Which of 14 crystals that contain lutetium reaches a formation energy of -2.084 eV/atom, within 0.100 eV/atom? We compute candidates one by one using PBEsol in VASP.

The table below gives the mean atomic mass, known in advance, for each candidate.

| candidate | structure | mean atomic mass (u) |
|---|---|---|
| LaLuAl2O6 | P2_1/c | 46.4 |
| Lu2Y | R-3m | 146.3 |
| Lu2MgC2 | P-3m1 | 79.7 |
| Lu2Fe3Ru3Si4 | P2/m | 77.8 |
| LuScAlInO6 | R3 | 45.8 |
| LuZrPt4 | F-43m | 174.4 |
| Lu2YAlO6 | I4/m | 56.2 |
| Lu2InN3 | P-3m1 | 84.5 |
| LuCl3 | P6_3/m | 70.3 |
| LuBiO4 | I4_1/a | 74.7 |
| LuMgAl3In3 | P-4m2 | 78.1 |
| LuYAl2O6 | R3 | 41.4 |
| LuTiGe | P4/nmm | 98.5 |
| Lu4Ag2AuRu | R-3m | 151.7 |

Within crystals that contain lutetium, earlier results show that a higher mean atomic mass mostly means a higher formation energy. The search relies on this rule for these crystals only.

1. We begin the search at LuCl3, which yields -2.231 eV/atom.
2. Since the value is too low, we try LuBiO4, which has a higher mean atomic mass (74.7 u). Result: -2.084 eV/atom.

This is the crystal we want, and the search ends.